### Screening of films with (11-20) faces for a chosen surface energy

I wanted to find which of 14 films with (11-20) faces has a surface energy of 2.598 J/m², within 0.090 J/m², calculating the surface energy for one candidate at a time with r2SCAN in the unnamed plane-wave code.

From earlier calculations I already have the mean nearest-neighbour distance for every candidate, as shown in the following table.

```
candidate	crystal structure	film	mean nearest-neighbour distance (Å)
InAgO2(11-20)	R-3m	9.8 Å	2.0788
CaCu2S2(11-20)	P-3m1	7.7 Å	2.3693
CdHgTeSe(11-20)	P3m1	4.6 Å	2.6234
ZnCdTe2(11-20)	P3m1	11.0 Å	2.6656
Re3N(11-20)	P-6m2	5.6 Å	2.1348
AgPtBi2(11-20)	P-3m1	8.9 Å	2.7808
SiC(11-20)	R-3m	4.6 Å	1.6410
TiWC2(11-20)	P-6m2	3.6 Å	2.0292
GaInAsN(11-20)	R3m	5.7 Å	2.0739
AlCu(11-20)	R-3m	4.1 Å	2.5422
Al3As2P(11-20)	P3m1	10.0 Å	2.3877
ZrV2CN2(11-20)	P3m1	4.5 Å	1.9971
Al3GaP2N2(11-20)	P3m1	5.2 Å	2.0237
CuAuPdSn2(11-20)	P3m1	8.9 Å	2.6468
```

Among films with (11-20) faces, earlier results indicate that a larger mean nearest-neighbour distance usually comes with a lower surface energy. This tells me which candidate to try.

Starting candidate: GaInAsN(11-20), result 0.820 J/m². To bring the value up, I picked SiC(11-20), with a smaller mean nearest-neighbour distance (1.6410 Å), and got 2.566 J/m². With this result inside the tolerance, I have found the crystal, after two runs.